# The transverse speed of sound of crystals that contain gallium and the choice of one crystal to match a target

The target was a transverse speed of sound of 2.70 km/s, with a tolerance of 0.10 km/s, and the candidates were 12 crystals that contain gallium. Each run used PW91 in SIESTA and covered a single candidate.

We already had the mean atomic mass for all candidates, as shown in the table.

| candidate | structure | mean atomic mass (u) |
|---|---|---|
| LaGa2 | P6/mmm | 92.8 |
| YGaN2 | P-4m2 | 46.7 |
| LuGaIn2 | P4/mmm | 118.6 |
| GaAlN2 | P3m1 | 31.2 |
| CaGa2Se4 | I-4 | 70.8 |
| GaH2F | P4/mmm | 22.7 |
| GaAlSb2 | P3m1 | 85.1 |
| SrGa2 | P6/mmm | 75.7 |
| Ga2Pt | antifluorite | 111.5 |
| AlGaAg2Te4 | I-4 | 102.9 |
| YGa2 | P6/mmm | 76.1 |
| GaBP2 | R3m | 35.6 |

Among crystals that contain gallium, earlier results showed that the transverse speed of sound was mostly lower where the mean atomic mass was higher. The search followed this trend.

The search started with AlGaAg2Te4. Its transverse speed of sound was 1.75 km/s. Since the value was below the target, the search moved to a lower mean atomic mass with SrGa2, at 75.7 u, which gave 2.56 km/s. A straight line through the last two results put the target at a mean atomic mass of about 71.0 u. Of the remaining candidates, CaGa2Se4 came nearest, at 70.8 u, and gave 1.74 km/s. Contrary to the rule of thumb, the value for CaGa2Se4 lay further from the target, which showed that mean atomic mass alone did not decide the outcome. We continued. Since the value was below the target, the search moved to a lower mean atomic mass with YGaN2, at 46.7 u, which gave 2.66 km/s. This crystal fell within the tolerance, so the search was complete after four runs.